At which biaxial strain in the (100) plane does the volume per atom of RbK5S6 (Amm2) reach 30.2 Å³, within 0.1 Å³? We answer this with PET-MAD-S 1.6 calculations in UPET 0.3.1. The available settings are -4.5, -3, -1.5 and 0 %, and no others can be used for a run.

We begin with 0 %, which gives 31.1 Å³. The value so far is too high. Since stretching a crystal usually gives it more volume, the next run uses -1.5 %, which gives 30.6 Å³.

Fitting a straight line through the last two results gives about -2.7 %. The next run is at -3 %, as close as we can get, and it gives 30.2 Å³. This is close enough to 30.2 Å³, so the search is complete after three runs.